## Mean nearest-neighbour distance of NaCl (rock salt) as a function of share of Na replaced by Cs

Calculations in SIESTA 5.4.2 with PBEsol are used here. They should find the share of Na replaced by Cs at which NaCl (rock salt) reaches a mean nearest-neighbour distance of 3.0777 Å, within 0.0300 Å. The choice of settings is fixed. Calculations can be done at 0, 25, 50, 75 and 100 %, and at no other values.

The search begins at 100 %, with a result of 3.4477 Å. At the end of the range, the first run gave a value that is too high. That leaves settings on one side only. Next is 50 %, which gives 3.2489 Å. Draw a straight line through the last two results. It hits the target at about 7 %. We run the nearest setting, 0 %, and get 2.8102 Å. By a straight line through the last two points, the target lies at about 30 %. The run at 25 %, the nearest setting, gives 3.0934 Å. Close enough. The target of 3.0777 Å is reached, and the search ends after four runs.